The search concerns FeCo3 (Pmm2) and asks which biaxial strain in the (001) plane brings its density to 8.63 g/cm³, within 0.01 g/cm³. The answer is obtained from EAM calculations in LAMMPS. Calculations are available only at -1, -0.5, 0, +0.5 and +1 %.

A first calculation at -0.5 % yields 8.68 g/cm³. The value obtained so far is too high. Since stretching a crystal usually lowers its density, the next setting is 0 %, which gives 8.64 g/cm³. This satisfies the tolerance. The search therefore ends, having required two runs in total.